Our aim was to locate the biaxial strain in the (001) plane at which MnNi2SnS6 (Cm) has a volume per atom of 17.624 Å³, allowing a deviation of 0.050 Å³, and we did this through a series of rev-vdW-DF2 calculations in VASP. Our runs are restricted to -1.5, 0, +1.5 and +3 %, which means any answer must come from among these points.

At 0 %, the first calculation returned 16.982 Å³. Since stretching a crystal usually gives it more volume, and the value found so far was too low, the search shifted to +1.5 %, where the result was 17.302 Å³. From a linear estimate based on the last two runs we expected the target at about +3.0 %, so we ran at +3 %, the closest setting available, and obtained 17.643 Å³. The result matches the target of 17.624 Å³ within the tolerance, and with three runs made the search was finished.